Which of 10 crystals that contain indium reaches a maximum zone-centre phonon frequency without LO shift of 356 cm⁻¹, within 2 cm⁻¹? To answer this, I computed the maximum zone-centre phonon frequency without LO shift of one candidate at a time with GFN1-xTB in tblite.

Table 1 lists the mean nearest-neighbour distance of each candidate, taken from earlier calculations.

```
candidate,structure,mean nearest-neighbour distance (Å)
In5As2P3,C2,2.5902
In5SbAs4,R3m,2.6508
In5SbAsP3,R3m,2.6096
In5AsP4,I-4,2.5879
In4SbP3,Cm,2.6024
In8As5P3,R3m,2.6018
AlGaInP3,Cm,2.4112
In3As2P,P6_3mc,2.6034
Al5InAs3P3,Cm,2.3963
GaIn2P3,P3m1,2.4951
```

I chose candidates using a trend seen in earlier results for crystals that contain indium: those with a larger mean nearest-neighbour distance mostly have a lower maximum zone-centre phonon frequency without LO shift.

The search opened with In3As2P, which yielded 340 cm⁻¹.

This is too low, so I turned to a crystal with a smaller mean nearest-neighbour distance: In5As2P3, whose mean nearest-neighbour distance is 2.5902 Å. It gave 342 cm⁻¹.

The value falls short of the target. I therefore chose a candidate with a smaller mean nearest-neighbour distance, namely In5AsP4 (2.5879 Å), and obtained 348 cm⁻¹.

With the result too low, I selected GaIn2P3, which has a smaller mean nearest-neighbour distance of 2.4951 Å. It yielded 356 cm⁻¹.

With this result inside the tolerance, I identified this crystal as the one sought.